Screening crystals that contain aluminium by transverse speed of sound

The question is which of the 11 crystals that contain aluminium reaches a transverse speed of sound of 4.44 km/s within 0.04 km/s. Each candidate gets its own calculation with MACE-MPA-0 in MACE.

Earlier calculations give the volume per atom for each candidate. They are listed below.

| candidate | volume per atom (Å³) |
|---|---|
| AlGaBP3 (P3m1) | 17.74 |
| LaYAl2O6 (R-3) | 10.79 |
| AlGaBiSb (R3m) | 31.51 |
| Al7Co4CuRh2 (Amm2) | 12.40 |
| AlCuRh2 (Pmm2) | 13.59 |
| Al2Ga4SbAs5 (P3m1) | 24.53 |
| GaAlAs2 (P-4m2) | 23.55 |
| AlNiCu (Imma) | 12.72 |
| NbAlO4 (Pmma) | 13.58 |
| YAlGaInO6 (R3) | 11.12 |
| TaAlIr2 (P4/mmm) | 14.90 |

For crystals that contain aluminium, earlier results link volume per atom and transverse speed of sound. A larger volume per atom usually comes with a lower transverse speed of sound. The next candidate is chosen on this basis.

The search starts with AlGaBP3, whose transverse speed of sound is 3.49 km/s. That is too low. The next candidate has a smaller volume per atom. It is LaYAl2O6, at 10.79 Å³, and it gives 4.45 km/s. This crystal meets the target of 4.44 km/s. The search stops here.